At which pressure does the density of Mg (hcp) come to 2.01 g/cm³, within 0.01 g/cm³? Calculations with PW91 in GPAW are used to answer this. Runs can be performed at 0, 1.5, 3 and 6 GPa, and at no other setting.

The first run, at 0 GPa, gives 1.76 g/cm³. It is known that pressure raises the density. As the value was too low, the search moved to 1.5 GPa, and the result was 1.83 g/cm³. Linear estimation from the last two runs places the target near 5.4 GPa. The closest available setting, 6 GPa, gives 2.01 g/cm³. This is within the tolerance, and the search was stopped after three runs.